Screening crystals that contain copper by density

Among 12 crystals that contain copper, the aim was to find one whose density is 10.0 g/cm³, give or take 0.4 g/cm³. Each candidate was calculated in turn with PBE, using CP2K.

We already have the mean atomic mass for all of them, as listed here.

```
candidate,mean atomic mass (u)
TiAl8CuRh2 (Cmmm),44
SrCuPt (Imma),115
MgCu2Si (P6_3/mmc),45
AlCuPt2 (P4/mmm),120
MnAlCoCu (P4mm),51
CuPt (P4/mmm),129
NiCu2Hg (P4/mmm),97
NiCuSn2 (P-6m2),90
BaCu (P6_3/mmc),100
Zn4CoCu2Au (Pmmm),81
Al2CoCu (P4mm),44
MgCuF3 (P2/m),29
```

I chose candidates with one trend in mind: in earlier results for crystals that contain copper, those with a higher mean atomic mass tend to have a higher density.

First up was AlCuPt2, at 14.1 g/cm³.

That is too high, so the next candidate had a lower mean atomic mass: Zn4CoCu2Au, at 81 u. It gave 9.8 g/cm³.

So this is the crystal in question, and the search ended after two runs.